At which biaxial strain in the (001) plane does the maximum atomic spin moment of Ba2TaFeO6 (P4/mmm) reach 3.246 μB, within 0.020 μB? Calculations with PBE in GPAW 26.7.0 are used to answer this. Calculations are available at -3, -2, -1 and 0 % and at no other settings.

At -1 %, the starting point, the result is 3.486 μB. Because one result cannot indicate the direction, and this one lies above the target, a second point at -3 % is calculated. It comes out at 3.237 μB. That is close enough to the target of 3.246 μB, so no further run is needed. Exactly 3.246 μB would, by interpolation, correspond to roughly -2.93 %.